**Screen of crystals of space group P-4m2 by minimum optical phonon frequency**

Using PET-OMAD-S in UPET, the minimum optical phonon frequency is calculated candidate by candidate until one of the 11 crystals of space group P-4m2 comes within 3.0 cm⁻¹ of 62.1 cm⁻¹. Listed below is the bulk modulus of the candidates, as found in earlier calculations.

```
candidate     bulk modulus (GPa)
Si7Ge                       85.1
Al3InAs2N2                 108.4
Li3MgCd4                    45.2
NbAl2W5                    228.8
AlGa2InP4                   75.2
AlGa3P4                     79.3
In3AgAs2Se2                 52.4
Cd3HgS4                     59.8
MgHgSe2                     47.5
SiPb3                       35.2
Ca6As2Br3Cl3                38.9
```

Earlier results for crystals of space group P-4m2 show that those with a higher bulk modulus mostly have a higher minimum optical phonon frequency. This guides the choice of candidates. The search begins with MgHgSe2, which gives 32.9 cm⁻¹. With the result too low, Si7Ge follows, having a higher bulk modulus of 85.1 GPa. It gives 96.5 cm⁻¹. Following a straight line through the previous two results, a bulk modulus of about 64.8 GPa should hit the target. The candidate nearest to that is Cd3HgS4 (59.8 GPa), giving 29.7 cm⁻¹. A straight line through the last two results puts the target at a bulk modulus of about 72.1 GPa. Of the remaining candidates, AlGa2InP4 comes nearest (75.2 GPa), and it gives 62.5 cm⁻¹. Here the search is complete. This is the crystal that matches 62.1 cm⁻¹.